Goal: a minimum direct gap of 4.10 eV for Ba2TiSi2O8 (P4bm), within 0.01 eV, by choosing the biaxial strain in the (100) plane. Method: LDA, run in Quantum ESPRESSO. Only the settings -2.25, -1.5, -0.75 and 0 % are open to us.

We begin at 0 %. The result is 4.12 eV. The first run used an extreme setting. Its value is too high. Only settings on one side remain. The next run uses -1.5 %. It gives 4.07 eV. A straight line through the last two runs reaches the target at about -0.60 %. The nearest available setting is -0.75 %. It gives 4.10 eV. The target was 4.10 eV. This result lies within the tolerance, so we stop after three runs.